At which shear strain between [001] and [110] does the minimum direct gap of AlAs (zinc blende) come to 1.751 eV, within 0.009 eV? Calculations with WC, run in GPAW, are used to answer this. Runs can be performed at the following settings only: 0, +1.2, +2.4 and +3.6 %.

The first run is made at 0 %. Result: 1.864 eV. The result from the first run, made at one end of the settings, is too high. The search is thus confined to one side, and +1.2 % follows. The value obtained is 1.810 eV.

A straight line through the last two runs reaches the target at about +2.5 %. The nearest available setting, +2.4 %, gives 1.747 eV. The target of 1.751 eV is met within the tolerance. The search is complete after three runs.